Calculations with evGW0@PBEsol, performed in VASP 6.6.1, are used to locate the pressure at which InGaZnO4 (R3m) has a band gap of 3.354 eV, within 0.020 eV. The atomic positions and cell shapes come from a prior relaxation at the r2SCAN level. Within this study, a crystal can be computed at 0, 2.5, 5 and 10 GPa only.

The search begins at 0 GPa, where the result is 3.255 eV. The search began at the very edge of the available settings, and that first result fell short. The next step was therefore 2.5 GPa, and it produced 3.350 eV. With this result inside the tolerance, the search is complete after two runs.